At which share of B replaced by C does the lattice parameter a of YB2 (P6/mmm) come to 3.23 Å, within 0.01 Å? Calculations with PBE, carried out in GPAW 26.7.0, are used to answer this. The settings for which runs can be made are limited to 0, 6.25, 12.5 and 25 %. Values between or beyond these cannot be calculated.

The initial calculation at 25 % yields 3.17 Å. The first run, at the extreme setting, gave a value that was too low, which leaves only one direction open. The run at 6.25 % comes next and yields 3.26 Å.

A linear estimate from the last two results places the target at about 12.5 %. The closest setting available, 12.5 %, gives 3.23 Å. The result agrees with the target of 3.23 Å within the tolerance, so the search is complete after three runs.